Calculations with LDA in the unnamed plane-wave code were used to find the pressure giving MoB (I4_1/amd) a volume per atom of 9.99 Å³, within 0.01 Å³. No runs were possible between or beyond the listed settings, which were 0, 2, 4 and 6 GPa.

The first run, at 4 GPa, gave 9.88 Å³. The value so far was too low. Since pressure lowers the volume per atom, the next run used 0 GPa, which gave 9.99 Å³. The value lay within the tolerance, which ended the search.